Finding the share of Si replaced by Sn that gives SiGe (zinc blende) a chosen lattice parameter a

The question here is at which share of Si replaced by Sn the lattice parameter a of SiGe (zinc blende) reaches 6.091 Å, to within 0.030 Å. We answer it with PBEsol calculations in SIESTA 5.4.2. We can run calculations at 0, 25, 50, 75 and 100 % and at no other settings.

The search begins with a run at 50 %, giving 5.861 Å.
This is below the target. With only one point, the direction is not yet clear, so we try 25 % next, which gives 5.720 Å.
From a straight line through the last two runs, the target should lie near 91 %. A run at 100 %, the nearest setting on offer, gives 6.157 Å.
The target lies between the results at 50 % and 100 %, so the next run is at 75 %, in between. It gives 6.007 Å.
None of the available settings is within the tolerance. The target, 6.091 Å, falls between the results for 75 % and 100 %, and these two are neighbours. Of the two, 100 % is closer, with 6.157 Å. Drawing a straight line between the two results gives about 89 % for the target.